**Finding the pressure that gives LaScO3 (R-3c) a desired mean nearest-neighbour distance**

This section seeks the pressure at which LaScO3 (R-3c) attains a mean nearest-neighbour distance of 2.102 Å, to within 0.001 Å, using LDA as implemented in VASP 6.6.1. Calculations are available only at 0, 2, 4 and 6 GPa, so the answer can be given only in terms of these settings.

Starting at 0 GPa, the first run returns 2.117 Å.

The present value is too high. Given that pressure usually brings the atoms closer together, the appropriate step is towards 2 GPa, and the run at that setting returned 2.109 Å.

A linear estimate from the two latest runs gives about 3.8 GPa for the target, and the nearest available setting, 4 GPa, produces 2.102 Å.

The run at 4 GPa, with 2.102 Å, meets the target of 2.102 Å, and the search ends after three runs.